# Using strain along [111] under uniaxial stress to adjust the transverse strain of Si (diamond)

The question is this. At which strain along [111] under uniaxial stress does the transverse strain of Si (diamond) reach 0.18 %, within 0.04 %? We answer it with calculations using spline MEAM in LAMMPS 22 Jul 2025. The available settings are limited to -1.6, -0.8, +0.8 and +1.6 %. Other settings cannot be computed.

At -1.6 %, the starting point, the value comes out as 0.35 %. Here the result is too high. Since a crystal that is stretched in one direction usually shrinks across it, we can tell where to look rather than guess. The next run uses -0.8 %, and it yields 0.18 %. This is within the tolerance of the target, so the search ends after two runs.